The goal is the pressure at which AgPbAs (P4_2/mmc) has a lattice parameter a of 4.8455 Å, to within 0.0030 Å. Runs use AM05 in VASP. Settings available for runs: 0, 1.5, 3 and 6 GPa. Intermediate values are not covered.

Starting at 0 GPa, the result is 4.8850 Å. Pressure usually shortens the lattice parameters. With the value so far too high, the search continues at 1.5 GPa, which yields 4.8655 Å.

The last two runs, joined by a straight line, point to about 3.0 GPa. The closest setting we can use is 3 GPa, giving 4.8462 Å. This meets the target of 4.8455 Å within tolerance, and the search ends after three runs in total.